## Selecting a crystal by minimum direct gap from among crystals of space group Cm

Among 14 crystals of space group Cm, we look for one whose minimum direct gap lies within 0.10 eV of 0.59 eV. The calculations use VASP at the PBEsol level, one candidate at a time. Each candidate's mean nearest-neighbour distance has already been calculated. The values are summarised in the table below.

| candidate | mean nearest-neighbour distance (Å) |
|---|---|
| Ga4As3F3 | 2.124 |
| ScAl7N8 | 1.898 |
| Al2Ga4SbP5 | 2.374 |
| Si7Ge4Sn | 2.386 |
| Zn4Pb4SeS7 | 2.429 |
| GaIn2P3 | 2.436 |
| NaLuC4 | 1.667 |
| B3SbAsP | 2.023 |
| Al4PN3 | 1.961 |
| ZnCd3Se3S | 2.508 |
| Al3GaSb3P | 2.519 |
| AlIn2Sb2P | 2.535 |
| YScB4N6 | 1.675 |
| YScAl4N6 | 1.935 |

Among crystals of space group Cm, a larger mean nearest-neighbour distance has mostly gone with a smaller minimum direct gap in earlier results. The search uses this to decide which candidate to try.

1. The first candidate is YScB4N6, with a calculated minimum direct gap of 2.09 eV.
2. As the value exceeds the target, a crystal with a larger mean nearest-neighbour distance is chosen next. This is Ga4As3F3, at 2.124 Å, and the result is 0.76 eV.
3. Since the value is too high, Al2Ga4SbP5 is tried next because of its larger mean nearest-neighbour distance of 2.374 Å. Its result is 0.60 eV.

As this falls within the tolerance, the search ends with this crystal after three runs.